The question is at which share of Co replaced by Ir the longitudinal speed of sound of CoSn (P6/mmm) reaches 5.4 km/s, within 0.1 km/s. We answer it with PBEsol calculations in the unnamed code. The set of possible runs is limited to 0, 33.3, 66.7 and 100 %.

Starting at 33.3 %, the result is 5.0 km/s. That's under the target, and a single run doesn't show the direction. So we try 66.7 %, and that gives 4.8 km/s. Since the step went the wrong way, the next run goes to the other side, at 0 %, and gives 5.3 km/s. This result is within the tolerance, which ends the search.

To keep track, the table below lists every run so far in the order it was carried out.

```
share replaced (%),longitudinal speed of sound (km/s)
33.3,5.0
66.7,4.8
0,5.3
```